### The density of NiPdGe2 (Pmn2_1) as a function of biaxial strain in the (001) plane

The task is to find the biaxial strain in the (001) plane that brings the density of NiPdGe2 (Pmn2_1) to 8.507 g/cm³ within 0.007 g/cm³. To this end, calculations were performed with PET-OMat-S in UPET. The runs are restricted to -0.75, 0, +0.75 and +1.5 %, and no other settings are available.

The initial run was made at +0.75 % and produced 8.418 g/cm³.

It is established that stretching a crystal usually lowers its density. Given that the value so far is too low, the next setting to examine is 0 %, and its result is 8.464 g/cm³.

A straight line through the last two runs reaches the target at about -0.70 %. The nearest available setting is -0.75 %, which gave 8.511 g/cm³.

The tolerance is met, and the search is accordingly closed.